Using PBE in VASP 6.6.1, I compute the longitudinal speed of sound of one candidate after another among 8 crystals of space group P-43m that contain tin until one is at 5.925 km/s to within 0.200 km/s. Candidates with their mean atomic mass, known in advance:

```
candidate  mean atomic mass (u)
Si3Sn5                    84.73
Ge3Sn5                   101.43
Si4GeSn3                  67.64
SnC7                      25.35
Hf3SnO8                   65.18
Si4Ge3Sn                  56.12
Si3SnC4                   31.38
Ge7Sn                     78.39
```

Among crystals of space group P-43m that contain tin, a higher mean atomic mass has mostly gone with a lower longitudinal speed of sound in earlier results, so I let that guide the choice. The first candidate is SnC7, and its longitudinal speed of sound comes out as 10.080 km/s. That is too high, so next is a crystal with a higher mean atomic mass: Si4GeSn3, at 67.64 u. It gives 5.125 km/s. By a straight line through the last two points, the target lies at a mean atomic mass of about 60.81 u. Of the candidates left, Hf3SnO8 is closest with 65.18 u. It gives 5.338 km/s. Too low. I moved to Si4Ge3Sn, whose mean atomic mass is lower (56.12 u), and got 5.788 km/s. Close enough to 5.925 km/s. This is the one.